This entry documents a search among 9 crystals of space group I4/m for a minimum direct gap of 2.2 eV (tolerance 0.1 eV), evaluating candidates individually with PBEsol in CP2K. All calculations start from structures previously relaxed with r2SCAN. The mean atomic mass, known for all candidates, is given in the table below.

| candidate | mean atomic mass (u) |
|---|---|
| Sr2MgWO6 | 48 |
| Sr2TaInO6 | 57 |
| Sr2TaGaO6 | 52 |
| Ba2SnPbO6 | 70 |
| Sr2ZrPbO6 | 57 |
| Lu2ScAlO6 | 52 |
| TaInPb2O6 | 81 |
| HfPbO3 | 87 |
| Sr2TiSnO6 | 44 |

The search draws on a tendency seen in earlier results for crystals of space group I4/m, where those with a higher mean atomic mass mostly have a smaller minimum direct gap. Calculated first, Sr2TiSnO6 has a minimum direct gap of 3.1 eV. The value is above the target. Next comes a crystal with a higher mean atomic mass: Sr2TaInO6, at 57 u. Its result is 4.1 eV. Against the guiding tendency, the value for Sr2TaInO6 is further from the target. The search continues, taking this into account, since the mean atomic mass is not decisive on its own. As the result exceeds the target, the next candidate should have a higher mean atomic mass. TaInPb2O6, with 81 u, yields 2.3 eV. This value lies within the tolerance, which identifies the crystal sought. The search stops after three runs.